Finding the pressure that gives Pt2Si (I4/mmm) a wanted lattice parameter a

The aim is to find the pressure at which Pt2Si (I4/mmm) has a lattice parameter a of 3.92 Å, to within 0.01 Å. Runs are made with PBE in Quantum ESPRESSO 7.5. The calculations are limited to 0, 2.5, 5 and 10 GPa, and no other settings are possible.

At 0 GPa the result is 3.97 Å. Current value: too high. Because pressure usually shortens the lattice parameters, the search moves toward 2.5 GPa. Result: 3.95 Å.

Drawing a straight line through the last two points puts the target near 6.3 GPa. We run at 5 GPa, the closest setting, and get 3.94 Å. From the last two results, a straight line meets the target at roughly 10.0 GPa. The run at 10 GPa, the closest available, gives 3.92 Å. Since this lies within the tolerance, the setting is accepted and the search ends.